Crystals of space group C2 with a chosen transverse speed of sound

The task is to find, among 12 crystals of space group C2, one with a transverse speed of sound of 2.420 km/s, within 0.090 km/s. Candidates are calculated one by one with PET-OMat-S in UPET.

The table lists the volume per atom of each candidate. The values come from earlier calculations.

```
candidate     volume per atom (Å³)
Ga3In2As5                   26.012
SiGeSn2S8                   26.996
Zn2Ge2As3P                  22.725
Hf2Si3Ge                    16.678
VCoNi3Mo                    11.806
InCuSeS                     23.590
Zn2Sn2As3P                  25.514
Cd2CuAg3I8                  38.779
Zr2Ti2Si5Ge3                16.219
HfV2O6                      20.233
Zn2Pb2As3P                  26.888
Ti4AlSi4Ge3                 15.168
```

The choice rests on earlier results for crystals of space group C2. In these, the transverse speed of sound mostly falls as the volume per atom rises. The first candidate is Zn2Pb2As3P. Its transverse speed of sound comes out at 1.992 km/s. Too low. Next comes a crystal with a smaller volume per atom, Zn2Ge2As3P (22.725 Å³). Result: 2.874 km/s. Draw a straight line through the last two results. The target falls at a volume per atom of roughly 24.868 Å³. Next: Zn2Sn2As3P, with 25.514 Å³. It gives 2.464 km/s. This crystal matches the target 2.420 km/s. The search stops after three runs.